## Biaxial strain in the (11-20) plane needed for Sn (P6_3/mmc) to reach a target volume per atom

The task was to find the biaxial strain in the (11-20) plane at which the volume per atom of Sn (P6_3/mmc) reached 36.0 Å³, within 0.1 Å³. This was determined with PET-MAD-S 1.6 calculations in UPET. Runs were possible only at -0.8, 0, +0.8 and +1.6 %.

A first calculation at 0 % returned 35.6 Å³. The last result was too low. The next setting, +1.6 %, was chosen on the side indicated by the fact that stretching a crystal usually gives it more volume. It gave 36.3 Å³. A straight-line estimate through the last two results gave roughly +0.91 %. Rounded to the nearest available setting, +0.8 %, this yielded 36.0 Å³. The tolerance was met, and the search ended here.